Search for a wanted density among crystals that contain oxygen

This memo describes a search among 15 crystals that contain oxygen for a crystal whose density is 4.84 g/cm³, within 0.20 g/cm³. Each candidate is calculated in turn with r2SCAN in the unnamed plane-wave code. Below is a table of the candidates and their known mean atomic mass.

```
candidate  structure  mean atomic mass (u)
NaMgBO3         C2/c                    18
MgSiO3          Pnma                    20
LiWBiO6         Imma                    55
Zr2SnPbO6       Pmm2                    60
Ge3Sn9O16       C222                    55
TaNbP2O10       P4mm                    35
MgZn4O5        I-4m2                    37
AlGa2InO6         Cm                    38
Lu2GaInO6      P-6m2                    63
Nb2O5           Cmmm                    38
Nb2CO           Imm2                    53
LaBi2ClO4     P4/mmm                    82
Zr2S3O        Pmc2_1                    49
Sr2AgSbO6       I4/m                    50
LaNbO4          C2/m                    49
```

The selection is guided by a trend seen in earlier results for crystals that contain oxygen: a higher mean atomic mass mostly comes with a higher density. The search begins with MgSiO3. Its density is 4.10 g/cm³. The result is below the target. We therefore move to a crystal with a higher mean atomic mass, namely TaNbP2O10 (35 u), which gives 4.90 g/cm³. This crystal meets the requirement, and the search ends here.